The task is to pick from 12 crystals of space group Pmm2 the one whose maximum zone-centre phonon frequency without LO shift is 604.88 cm⁻¹, to within 20.00 cm⁻¹. Each candidate in turn is calculated with MACE-MPA-0, using MACE 0.3.16. The table gives the known mean atomic mass of each candidate.

| candidate | mean atomic mass (u) |
|---|---|
| Zr4SO7 | 42.41 |
| SrCaHf2O6 | 58.07 |
| Al3BSb2As2 | 60.64 |
| Mg2ScTaO6 | 37.05 |
| In2Cd3Pt3 | 144.01 |
| Sr2ScTaO6 | 49.71 |
| Hf2TiTaSi4 | 87.27 |
| Ca2ScTaO6 | 40.21 |
| Al2GaBN4 | 23.82 |
| LaScO3 | 46.37 |
| Zr3Ti4MoSi8 | 49.11 |
| RbGaSeO | 62.54 |

Earlier results on crystals of space group Pmm2 show mean atomic mass and maximum zone-centre phonon frequency without LO shift moving in opposite directions in most cases. So a higher mean atomic mass points to a lower maximum zone-centre phonon frequency without LO shift.

LaScO3 is tried first. Its maximum zone-centre phonon frequency without LO shift is 543.58 cm⁻¹.

This lies below the target. We move to a lower mean atomic mass and pick Mg2ScTaO6 (37.05 u). It gives 826.47 cm⁻¹.

A straight line through the last two results puts the target at a mean atomic mass of about 44.35 u. The closest remaining candidate is Zr4SO7, at 42.41 u. It gives 612.73 cm⁻¹.

This is the crystal we looked for.